Which of 11 crystals of space group Amm2 that contain antimony has a formation energy of -0.2524 eV/atom, within 0.0200 eV/atom? The formation energy is calculated for one candidate at a time, with r2SCAN in GPAW. Each candidate's mean atomic mass is available beforehand and is shown in the table.

| candidate | mean atomic mass (u) |
|---|---|
| Ba2NbSbO6 | 58.53 |
| In2Cu3Sb | 90.34 |
| Al4SbP3 | 40.33 |
| Al2InBSb2As2 | 71.62 |
| Ga4Sb3As | 89.89 |
| InAuSb | 144.52 |
| AlGa3Sb4 | 90.40 |
| In3BSb2As2 | 93.58 |
| AgAu2Sb | 155.89 |
| In4Au4SnSb3 | 144.26 |
| AlGa3Sb2As2 | 78.69 |

Among crystals of space group Amm2 that contain antimony, a higher mean atomic mass has mostly been found together with a higher formation energy in earlier results. The search makes use of this.

Starting with AlGa3Sb2As2, the formation energy is found to be -0.3401 eV/atom.

This is too low, so a crystal with a higher mean atomic mass is chosen next: Ga4Sb3As, with a mean atomic mass of 89.89 u. It gives -0.2718 eV/atom.

With this value the target of -0.2524 eV/atom is met within the tolerance, and this crystal is taken as the one sought.